Which of 16 crystals of space group C2/m has a mean nearest-neighbour distance of 2.63 Å, within 0.03 Å? We calculate the mean nearest-neighbour distance for one candidate at a time, with PBEsol in the unnamed code. The table below gives the mean atomic mass of each candidate, which is known in advance.

| candidate | mean atomic mass (u) |
|---|---|
| Sc2Al3GaN6 | 27 |
| Zr3Hf2N5 | 70 |
| Ta2Br | 147 |
| TaAsP | 96 |
| ZrW3N4 | 87 |
| MnFe2Ni3 | 57 |
| Zr2Cu | 82 |
| LuYO3 | 62 |
| HfTa2CrW2 | 160 |
| VMoSn2S8 | 53 |
| FeRu5Sn6 | 106 |
| TaAlO4 | 45 |
| Ba6NO3F2 | 77 |
| HfCu2Se3 | 90 |
| Si2C | 23 |
| Ta6C5 | 104 |

A rule of thumb guides the next pick. In earlier results for crystals of space group C2/m, those with a higher mean atomic mass mostly have a larger mean nearest-neighbour distance.

1. For LuYO3, the first candidate, the mean nearest-neighbour distance is 2.22 Å.
2. To bring the value up, we need a higher mean atomic mass. FeRu5Sn6 has 106 u and gives 2.65 Å.

This is the crystal the search was looking for.